### Volume per atom of Li5SbO5 (C2/m) as a function of strain along [001] under uniaxial stress

For Li5SbO5 (C2/m), the strain along [001] under uniaxial stress is sought that gives a volume per atom of 9.63 Å³ to within 0.02 Å³. Each setting is evaluated with PBEsol in VASP. Calculations are available only at -3, -1.5, 0, +1.5 and +3 %, so the question can be answered only for these settings.

At 0 %, the initial calculation yields 9.73 Å³. It is known that stretching a crystal usually gives it more volume. With the current value too high, the search therefore continues at -1.5 %, where the result is 9.63 Å³. That value is acceptable, and the search is complete.